# A search over pressure for a target change in volume per atom in TiSi2GeO8 (P-1)

This protocol describes a search for the pressure at which the change in volume per atom of TiSi2GeO8 (P-1) equals -3.52 % within 0.30 %. All runs use PET-OMAD-S in UPET 0.3.1. No settings other than 4, 8, 12 and 16 GPa can be used for a run.

The first run, at 16 GPa, gives -5.53 %. The first run used a setting at one end of the available range, and its result came out too low. Only settings on one side are left to try, so the next run uses 12 GPa. It gives -4.31 %. From a linear estimate through the two most recent runs, the target should lie at about 9.4 GPa. The next run is at 8 GPa, the nearest available setting, and gives -2.99 %. No available setting meets the tolerance. The target of -3.52 % falls between the results for the neighbouring settings 8 GPa and 12 GPa, yet both miss it by too much. Closest is 8 GPa, which gave -2.99 %. Interpolating linearly between the two results, the target would be reached at about 9.6 GPa.